### Volume per atom of Si3Ge3N8 (Pm) as a function of share of Ge replaced by Hf

For Si3Ge3N8 (Pm), the share of Ge replaced by Hf is sought at which the volume per atom equals 11.952 Å³, within 0.100 Å³. Calculations with PET-OMat-S, carried out in UPET, provide the answer. Calculations can be performed only at the following settings: 0, 33.3, 66.7 and 100 %.

The search begins at 33.3 %, where the value obtained is 12.352 Å³. The value exceeds the target. One run alone does not indicate the direction of change, so a further run follows at 66.7 %, giving 12.854 Å³. On a linear estimate from the preceding two runs, the target should be met near 7 %. The next run is at 0 %, the nearest setting available, and gives 11.627 Å³. Although the target of 11.952 Å³ is enclosed by the results for 0 % and 33.3 %, two neighbouring settings, both miss the tolerance. The best available setting is therefore 0 %, with 11.627 Å³. By linear interpolation, the target would be reached at about 15 %.

The runs described above are listed below in the order in which they were carried out.

| share replaced (%) | volume per atom (Å³) |
|---|---|
| 33.3 | 12.352 |
| 66.7 | 12.854 |
| 0 | 11.627 |